One at a time, 9 crystals that contain titanium are calculated with MACE-MPA-0 in MACE 0.3.16 until one reaches a maximum zone-centre phonon frequency without LO shift of 199.1 cm⁻¹, within 20.0 cm⁻¹. Earlier calculations provide these volumes per atom for the candidates:

```
candidate            volume per atom (Å³)
Ti3Mo (Fm-3m)                      16.235
Sr2TiOsS6 (I4/m)                   20.964
HfTiAl4C5 (R3m)                    11.545
Ti3NbSi2Ge2 (Pmmm)                 15.812
MgTi2PbO6 (I4mm)                   13.959
YScTi2O6 (P2_1/c)                  12.034
Ca3ZrTi2O9 (P4/mmm)                12.717
Ti5Nb (Cm)                         17.429
TiCu2AgMo (I4mm)                   14.914
```

Earlier results for crystals that contain titanium show that a larger volume per atom mostly goes with a lower maximum zone-centre phonon frequency without LO shift. This guides the choice.

The search starts with Ti3NbSi2Ge2, which gives 331.9 cm⁻¹.

Above the target. Next is Ti3Mo, whose volume per atom is larger at 16.235 Å³, giving 235.8 cm⁻¹.

The value exceeds the target, which points to a larger volume per atom. Ti5Nb, with 17.429 Å³, gives 203.5 cm⁻¹.

This crystal fits the target, and no further candidates are needed.